**Tuning the mean nearest-neighbour distance of ZnCd4O5 (R-3m) by varying the biaxial strain in the (0001) plane**

A value of the biaxial strain in the (0001) plane is looked for at which the mean nearest-neighbour distance of ZnCd4O5 (R-3m) lies within 0.001 Å of 2.287 Å. The calculations are done in CP2K with LDA. It should be kept in mind that runs are possible at -0.8, 0, +0.8 and +1.6 % and at no other settings.

At 0 %, the first run gives 2.275 Å. A value that is too low has been obtained. As stretching a crystal usually moves its atoms apart, the next run is made at +1.6 %. This run yields 2.287 Å. With 2.287 Å at +1.6 %, the target of 2.287 Å is met, after two runs in total.